The task is to find which of 13 crystals of space group P-3m1 has a band gap of 3.88 eV, to within 0.20 eV. The band gap is calculated for one candidate at a time with LDA in GPAW. The crystal structures were relaxed beforehand with PBE. The mean atomic mass of each candidate is already known and is listed below.

\begin{tabular}{lr}
\hline
candidate & mean atomic mass (u) \\
\hline
Ba2SrHf3O9 & 69 \\
Cs4VBiCl12 & 68 \\
CoNi2Si6 & 38 \\
LaYAl2O6 & 38 \\
TaCrN2 & 65 \\
NiPd & 83 \\
Mg3ZnO4 & 25 \\
Cs4TaBiCl12 & 75 \\
Cs4NbBiCl12 & 70 \\
LaGa2BiO6 & 58 \\
HfSiO4 & 45 \\
ZrSiO4 & 31 \\
HfTaAlC & 100 \\
\hline
\end{tabular}

Earlier results for crystals of space group P-3m1 show that those with a higher mean atomic mass mostly have a smaller band gap. This guides the choice of candidates. First candidate: HfTaAlC, giving a band gap of 0.00 eV. The value falls short of the target. We therefore moved to HfSiO4, whose mean atomic mass is lower at 45 u, and obtained 3.81 eV. This is the crystal sought, and the search ends after two runs.